### Density of Ag (fcc) and the share of Ag replaced by Pd required for a given value

At what share of Ag replaced by Pd does the density of Ag (fcc) reach 12.00 g/cm³, within 0.08 g/cm³? Calculations with EAM in LAMMPS 22 Jul 2025 are used to answer this. Calculations are available at the following settings only: 0, 25, 50, 75 and 100 %.

Starting at 25 %, one obtains 10.92 g/cm³. Since the result is too low and its trend with the setting is not yet known, a further run follows at 0 %, with 10.47 g/cm³.

From the last two runs, a linear estimate puts the target at about 85 %. At 75 %, the nearest setting to this, the result is 11.69 g/cm³. Linear estimation from the last two runs suggests 94 %. Taking the nearest available setting, 100 %, one obtains 12.01 g/cm³. The result meets the target within the tolerance, and the search stops here, after four runs.

The following table gives every run, in the sequence in which it was performed.

```
share replaced (%)  density (g/cm³)
25                            10.92
0                             10.47
75                            11.69
100                           12.01
```